# Screening crystals of four elements by effective hole mass

Among 12 crystals of four elements, one with an effective hole mass of 0.708 mₑ (tolerance 0.060 mₑ) is sought. Each candidate is calculated separately, r2SCAN in VASP 6.6.1. Structures were relaxed beforehand with PBEsol. Known band gaps of the candidates, from earlier calculations:

| candidate | band gap (eV) |
|---|---|
| K2LiBiCl6 (P4/mmm) | 1.9 |
| Si3Ge3SnC (Pmm2) | 0.3 |
| Al4Ga4SbP7 (Pm) | 0.8 |
| La2ScAlO6 (P4/mmm) | 3.4 |
| Cs2TiAg2S4 (P4_2/mcm) | 1.7 |
| RbNaTiO3 (C2/c) | 4.1 |
| Ba2ScTaO6 (Fm-3m) | 3.6 |
| Lu2TaNbO8 (P2) | 4.0 |
| SiGeP2O (Cc) | 1.3 |
| BaSrMg4Sb4 (C2/m) | 1.2 |
| LiSbTeO (R3m) | 0.9 |
| Li4Si2PN3 (Amm2) | 0.9 |

In earlier results for crystals of four elements, band gap and effective hole mass mostly rise together: a larger band gap goes with a larger effective hole mass. The next candidate is chosen on that basis.

Starting with RbNaTiO3: 2.401 mₑ. To bring the value down, Al4Ga4SbP7 is chosen for its smaller band gap (0.8 eV). Result: 0.247 mₑ. Below target. Next is K2LiBiCl6, with a larger band gap of 1.9 eV: 0.234 mₑ. The result for K2LiBiCl6 moved away from the target, against the rule of thumb. Band gap is not all that counts. The search continues. To bring the value up, La2ScAlO6 is chosen for its larger band gap (3.4 eV). Result: 0.760 mₑ. This crystal is the one that was looked for, and the search ends.